## Screening crystals that contain tungsten for a chosen value of the maximum zone-centre phonon frequency without LO shift

Which of 13 crystals that contain tungsten has a maximum zone-centre phonon frequency without LO shift of 721.38 cm⁻¹, within 20.00 cm⁻¹, is settled here by calculating the candidates one after another with PBEsol in the unnamed plane-wave code.

For each candidate, the volume per atom is already known from earlier calculations and is given in the following table.

| candidate | volume per atom (Å³) |
|---|---|
| TiW2 (Fmmm) | 15.7 |
| WMoO6 (P4/n) | 13.5 |
| ZrWC2 (P4/mmm) | 11.3 |
| TiWGe (I4mm) | 15.2 |
| WMoGe (P3m1) | 15.4 |
| TaW3 (P4_2/mmc) | 16.4 |
| W4Mo (R-3m) | 15.6 |
| TaW2MoC4 (Pmm2) | 10.5 |
| TaWMoN3 (P3m1) | 10.2 |
| WGeC2 (R3m) | 12.4 |
| TiCuRhW (P4mm) | 14.1 |
| PtWGe2 (Heusler) | 14.9 |
| VWO4 (I-4m2) | 10.2 |

Within crystals that contain tungsten, earlier results show that the maximum zone-centre phonon frequency without LO shift is mostly lower where the volume per atom is larger. This tendency guides the selection.

First, WGeC2 is calculated, giving a maximum zone-centre phonon frequency without LO shift of 662.26 cm⁻¹. The result is too low, so the next candidate should have a smaller volume per atom: ZrWC2, at 11.3 Å³, which gives 699.55 cm⁻¹. From a straight line through the last two points, a volume per atom of about 10.7 Å³ should meet the target. The nearest candidate left is TaW2MoC4, at 10.5 Å³, giving 747.46 cm⁻¹. After three runs, the search ends without a match. Going by the results so far and the rule that guided the search, the wanted crystal should have a volume per atom between 10.5 Å³ and 11.3 Å³, yet none of the untried candidates falls in that range. The closest result was that of ZrWC2, with 699.55 cm⁻¹.